Goal: an electron affinity of 4.572 eV, with a tolerance of 0.030 eV. Candidates: 10 films that contain sulfur. Method: r2SCAN in the unnamed code, one crystal per run. These calculations used structures already relaxed with PBE. Earlier calculations give the band gap of each candidate:

```
candidate        crystal structure    film  band gap (eV)
CuAsS(010)                    Pnma   5.7 Å            1.1
CdPbSeS(11-20)                 R3m  10.6 Å            1.9
CdHgS2(11-20)                 P3m1   4.2 Å            2.2
Cd3TeS2(11-20)               P-3m1   8.0 Å            0.7
RbLuSO(11-20)                  R3m   7.4 Å            2.9
Zn3CdS4(11-20)                P3m1   9.8 Å            2.6
ZnCd3Se2S2(010)                 Cm  10.4 Å            1.9
Pb6Te2SeS3(100)               C2/m  19.8 Å            0.8
CuAgAs2S2(100)              Pmn2_1   5.8 Å            1.3
CdS(10-10)                wurtzite  10.9 Å            1.8
```

The choice rests on earlier results for films that contain sulfur. There, the electron affinity is mostly smaller where the band gap is larger. The first candidate is CdHgS2(11-20). Its electron affinity comes out as 3.999 eV. The last result is below the target, so the search moves to a smaller band gap. CdS(10-10), with 1.8 eV, gives 4.374 eV. Too low. A crystal with a smaller band gap comes next: CuAgAs2S2(100), at 1.3 eV. It gives 3.877 eV. The rule of thumb fails for CuAgAs2S2(100), whose result drifted from the target. More than band gap is at work. To bring the value up, the next candidate has a smaller band gap: Pb6Te2SeS3(100) (0.8 eV). It returns 3.961 eV. To bring the value up, the next candidate has a smaller band gap: Cd3TeS2(11-20) (0.7 eV). It returns 4.592 eV. This is the crystal that was looked for.